## Screening crystals of space group Pmmn by formation energy

Among 15 crystals of space group Pmmn, we looked for one with a formation energy of -0.42 eV/atom, allowing 0.10 eV/atom, and evaluated the candidates one by one with PBEsol in VASP. From earlier calculations, the candidates have the following values of mean nearest-neighbour distance.

```
candidate,mean nearest-neighbour distance (Å)
HfNbN2,2.210
Ta2O5,1.929
HfMoN2,2.176
Hf2CN,2.257
HfTiO4,1.975
ZrTiN2,2.149
Ag2AuSn,2.900
Ca2Mg2OF6,2.079
NaCoO2,1.954
SiGeSn2O8,1.866
SnPbH2O,2.124
GaPt2Bi,2.606
GaInSb2,2.752
Cu2AgSn,2.699
ZrTiGe2,2.645
```

Among crystals of space group Pmmn, a larger mean nearest-neighbour distance has mostly gone with a higher formation energy in earlier results, and this guides which candidate to try. A first calculation for Cu2AgSn yields a formation energy of 0.01 eV/atom. Since the result is too high, we chose GaPt2Bi, whose mean nearest-neighbour distance is smaller at 2.606 Å, and obtained -0.42 eV/atom. The result falls within the tolerance, so this is the crystal the search was looking for.